### Which biaxial strain in the (0001) plane gives AlGa2N3 (P3m1) the wanted volume per atom

This search sought the biaxial strain in the (0001) plane giving AlGa2N3 (P3m1) a volume per atom of 11.387 Å³, within 0.030 Å³. All runs used PBE with VASP 6.6.1. Runs were possible only at 0, +1, +2 and +3 %.

The search started at +1 %, which gave 11.565 Å³. It is known that stretching a crystal usually gives it more volume. Because the current value was too high, 0 % was chosen next. It gave 11.380 Å³. The result fell inside the tolerance, so no further runs were made. The search took two runs. By interpolation, the exact target of 11.387 Å³ lay at about +0.04 %.